A density of 7.088 g/cm³, to within 0.200 g/cm³, is the aim of a search among 13 crystals that contain manganese. Candidates are calculated one at a time with MACE-MPA-0 in MACE 0.3.16. Known values of the mean atomic mass are given for all candidates in the following table.

| candidate | structure | mean atomic mass (u) |
|---|---|---|
| CaMgMn3O8 | Cm | 27 |
| MnRuAs | P-62m | 77 |
| MnCd3Te4 | Pmm2 | 113 |
| Li2MnSnS4 | I-42m | 39 |
| YMn6Si2Ge2Sn2 | P6/mmm | 66 |
| Mg14MnCuO16 | P4/mmm | 22 |
| VMnSi4 | C2/m | 36 |
| NaLiMn4S8 | F-43m | 36 |
| MnCd3O4 | Pm-3m | 57 |
| BaMn2Bi2 | I4/mmm | 133 |
| MnSnO3 | R-3 | 44 |
| MnFeCo3Pd3 | P4mm | 76 |
| MnBi | NiAs type | 132 |

Among crystals that contain manganese, a higher density is mostly seen where the mean atomic mass is higher, according to earlier results. This guides the selection.

1. As the first candidate, MnSnO3 is calculated, and its density comes out as 5.848 g/cm³.
2. The value lies below the target. The next candidate, YMn6Si2Ge2Sn2, has a higher mean atomic mass (66 u) and yields 7.116 g/cm³.

With this result, the search is concluded. This crystal meets the target.